The target is a minimum direct gap of 1.158 eV for Li2NbBiO6 (R-3), with a tolerance of 0.004 eV. The setting varied is the biaxial strain in the (0001) plane. Each run uses PBE in SIESTA 5.4.2. Only the settings -1, -0.5, 0, +0.5 and +1 % were available for the runs.

The starting point is +1 %. It gives 1.109 eV. Since the first setting lies at one end of the range, a result that is too low leaves only one side open. The search moves to +0.5 %. This run gives 1.132 eV. By a linear estimate, the target lies at roughly -0.07 %. The run is made at 0 %, the nearest available setting. It returns 1.159 eV. The result is within the tolerance. No further runs are needed.